Among 14 crystals that contain nitrogen, one with a Sommerfeld coefficient of 1.483 mJ/(K²·mol of atoms), within 0.040 mJ/(K²·mol of atoms), was sought. Candidates were calculated one after another with PBEsol+DMFT in w2dynamics 1.1.5 on the bands of Quantum ESPRESSO 7.5. Structure relaxation had been done earlier with r2SCAN. DMFT describes the paramagnet at 600 K.

For reference, the candidates' quasiparticle mass enhancements from earlier calculations were as follows.

| candidate | mass enhancement |
|---|---|
| Nb3CN2 (Amm2) | 1.1 |
| Y3TiN4 (Cmmm) | 1.1 |
| TiAlN2 (R-3m) | 1.2 |
| ZrNb3N4 (I4/mmm) | 1.1 |
| TaNbN2 (Pbcm) | 1.0 |
| HfTi3N4 (Pmmm) | 1.2 |
| ZrNbN2 (P4/mmm) | 1.1 |
| VMoN (Imma) | 1.3 |
| Ta3VN5 (Cm) | 1.7 |
| TaRuN (P4/nmm) | 1.2 |
| TaMoCN (Pmm2) | 1.0 |
| Ti3AlN4 (Pm-3m) | 1.2 |
| VMoN2 (P-6m2) | 1.2 |
| Sc2TiN3 (P-3m1) | 1.1 |

The search drew on earlier results for crystals that contain nitrogen, in which a larger quasiparticle mass enhancement mostly coincided with a larger Sommerfeld coefficient.

The search began with Nb3CN2, which gave 0.573 mJ/(K²·mol of atoms).

Since the value fell short of the target, TiAlN2 was chosen for its larger quasiparticle mass enhancement of 1.2. Its result was 0.950 mJ/(K²·mol of atoms).

A straight line through the two latest results set the target near a quasiparticle mass enhancement of 1.3, so VMoN, at 1.3, was calculated next. It gave 1.465 mJ/(K²·mol of atoms).

This crystal met the target, so the search stopped here.